**Which of the crystals of space group Cm that contain silicon has the wanted volume per atom?**

The goal is a volume per atom of 14.34 Å³, within 0.70 Å³. There are 12 crystals of space group Cm that contain silicon to choose from, and each is calculated with PBEsol in VASP 6.6.1 only when needed. Known in advance is the mean atomic mass of each candidate, as listed here:

| candidate | mean atomic mass (u) |
|---|---|
| HfSiGeN4 | 48 |
| SiGe | 50 |
| Au3SiSn3 | 139 |
| Si2GeC | 35 |
| Hf2TiVSi8 | 57 |
| HfVSiGe | 83 |
| WSiC2 | 59 |
| Si11Ge | 32 |
| Si2Sn3 | 82 |
| LaY3Si6N8O6 | 33 |
| SiGe4Sn5 | 91 |
| Si6GeC5 | 25 |

Among crystals of space group Cm that contain silicon, earlier results show that a higher mean atomic mass mostly goes with a larger volume per atom. We use this to choose the next candidate.

As a first candidate, Si6GeC5 gives 11.65 Å³.

That is too low, so the next candidate should have a higher mean atomic mass: Si2GeC, with 35 u. It gives 15.01 Å³.

Here the search ends, since this is the crystal we wanted.